## Screening films that contain tungsten for a given density of states near the Fermi level

This section identifies which of 9 films that contain tungsten reaches a density of states near the Fermi level of 0.554 states/eV per atom to within 0.030 states/eV per atom. Each candidate is calculated in turn with LDA in VASP 6.6.1. The following table lists the mean nearest-neighbour distance of the candidates, taken from earlier calculations.

| candidate | crystal structure | film | mean nearest-neighbour distance (Å) |
|---|---|---|---|
| WMo4(110) | I4/m | 14.8 Å | 2.640 |
| WSiGe(110) | I4mm | 11.6 Å | 2.544 |
| RuWN2(11-20) | P3m1 | 7.1 Å | 1.965 |
| TaWSi(010) | – | 9 Å, Ta at the surface | 2.525 |
| TiTaW2(010) | Cmm2 | 9.0 Å | 2.680 |
| TaWMo(100) | Fmm2 | 4.7 Å | 2.518 |
| IrWO4(010) | Cmmm | 9.9 Å | 1.948 |
| NbWO4(100) | Cmmm | 3.5 Å | 1.937 |
| W2Mo(110) | Cmme | 3.8 Å | 2.449 |

The choice of candidates follows a trend from earlier results for films that contain tungsten: a larger mean nearest-neighbour distance mostly comes with a higher density of states near the Fermi level.

For TaWMo(100), the first candidate, the density of states near the Fermi level comes out as 1.397 states/eV per atom. To lower the result, we select NbWO4(100), with a smaller mean nearest-neighbour distance of 1.937 Å. Its value is 0.567 states/eV per atom. The search is thus complete after two runs, with this crystal as the result.